Among 13 crystals of space group R3m that contain carbon, one with a density of 5.5 g/cm³, within 0.3 g/cm³, is sought. The density is calculated for one candidate at a time at the r2SCAN level with the unnamed code.

The following table gives the mean atomic mass of each candidate, which is known in advance.

| candidate | mean atomic mass (u) |
|---|---|
| LiCSN | 16.25 |
| Ta2AlC | 100.22 |
| ZrTaCN | 74.55 |
| ZrNbCN | 52.54 |
| V2AlC | 35.22 |
| Nb2AlC | 56.20 |
| Tl8Te2SeC4S | 128.08 |
| CuCSN | 30.41 |
| Ta2Nb2C3 | 83.39 |
| TiZnTeC | 63.21 |
| WMoC | 97.27 |
| TaGeC2 | 69.40 |
| SiSn2C5 | 40.70 |

For crystals of space group R3m that contain carbon, it is known from earlier results that the density is mostly higher where the mean atomic mass is higher. This relation is applied when candidates are chosen.

Calculation of the first candidate, CuCSN, gives 3.0 g/cm³.

A higher mean atomic mass is sought next because the value is too low, and Nb2AlC, with a mean atomic mass of 56.20 u, gives 6.4 g/cm³.

Linear estimation based on the last two results indicates a mean atomic mass of roughly 49.37 u. The candidate nearest to this, ZrNbCN at 52.54 u, results in 7.4 g/cm³.

Contrary to expectation, the result for ZrNbCN departs further from the target. The mean atomic mass thus provides only a partial guide, and the search goes on. As the result is too high, V2AlC is calculated next, its mean atomic mass of 35.22 u being lower. It yields 4.9 g/cm³.

Taking a straight line through the preceding two results, a mean atomic mass near 39.38 u is predicted. Among the remaining crystals, SiSn2C5 (40.70 u) is nearest and yields 5.4 g/cm³.

The target of 5.5 g/cm³ is thus met by this crystal, and no further candidates were examined.